Tuning the lattice parameter a of ZrHfN2 (P4/mmm) by pressure

For ZrHfN2 (P4/mmm), we need the pressure at which its lattice parameter a comes to 3.198 Å within 0.002 Å. We find it with PBE runs in CP2K 2026.2. The available settings are 0, 3, 6 and 9 GPa, and runs are limited to these.

The first run, at 0 GPa, gives 3.222 Å. Next comes 3 GPa, chosen because pressure usually shortens the lattice parameters and the value so far is too high. This run gives 3.210 Å. From a straight line through the two latest results, the target should lie near 6.0 GPa. The closest setting, 6 GPa, gives 3.198 Å. That is close enough to the target of 3.198 Å, and the search stops here.